There are 11 crystals that contain germanium to choose from. We want an electronic permittivity of 4.84, with a tolerance of 0.10. The unnamed code computes one candidate at a time with r2SCAN. From earlier calculations we have the following band gaps.

| candidate | band gap (eV) |
|---|---|
| SiGeO4 (I4_1md) | 4.02 |
| Si6GeSn5N16 (P1) | 2.17 |
| Li2GeF6 (P321) | 7.55 |
| Si3Ge2SnN8 (Cc) | 3.30 |
| GeC (P6_3mc) | 2.43 |
| ZrSi3Ge2N8 (Cc) | 3.46 |
| Si3GeSn2N8 (Cc) | 2.47 |
| HfSi3Ge2N8 (Cc) | 3.54 |
| GeO2 (rutile) | 2.51 |
| Si3Ge3N8 (Cc) | 3.88 |
| Si2GeSn3N8 (Cm) | 1.60 |

Earlier results for crystals that contain germanium show a pattern. Those with a larger band gap mostly have a lower electronic permittivity. This guides the choice.

1. We start with Si2GeSn3N8. The result is 6.34.
2. This is too high. So a crystal with a larger band gap comes next. That is Si3Ge2SnN8, with a band gap of 3.30 eV. It gives 4.51.
3. The value falls short of the target. We pick a smaller band gap. GeO2 has 2.51 eV and yields 4.01.
4. This result of GeO2 runs against the guide. So the band gap is not the only thing that counts. We go on with the search. Since the value lies below the target, I choose a crystal with a smaller band gap. This is Si6GeSn5N16 (2.17 eV), which gives 4.79.

This crystal meets the target of 4.84. The search stops here.